A density of 3.2 g/cm³, to within 0.2 g/cm³, is the aim of a search among 16 crystals of two elements. Candidates are calculated one at a time with revPBE in GPAW.

For every candidate, the mean atomic mass is already available, as listed below.

| candidate | structure | mean atomic mass (u) |
|---|---|---|
| Ag2O | Pn-3m | 77.2 |
| Cu2O | Pn-3m | 47.7 |
| SnAs | rock salt | 96.8 |
| InAs | zinc blende | 94.9 |
| CuO | CsCl type | 39.8 |
| SiC | P6_3mc | 20.0 |
| CdSe | zinc blende | 95.7 |
| BAs | zinc blende | 42.9 |
| GaF | zinc blende | 44.4 |
| BeTe | zinc blende | 68.3 |
| CdO | rock salt | 64.2 |
| InPd | CsCl type | 110.6 |
| TiSi2 | Fddd | 34.7 |
| YHg | CsCl type | 144.7 |
| BeSe | zinc blende | 44.0 |
| CuI | zinc blende | 95.2 |

It is known from earlier results for crystals of two elements that the density is mostly higher when the mean atomic mass is higher. The search is directed accordingly.

As the first candidate, CuO is calculated, and its density comes out as 7.0 g/cm³. This is too high, so a crystal with a lower mean atomic mass is taken next: SiC, with 20.0 u. It gives 3.1 g/cm³. A value of 3.1 g/cm³ is obtained for SiC, which meets the target. In total, two runs were made.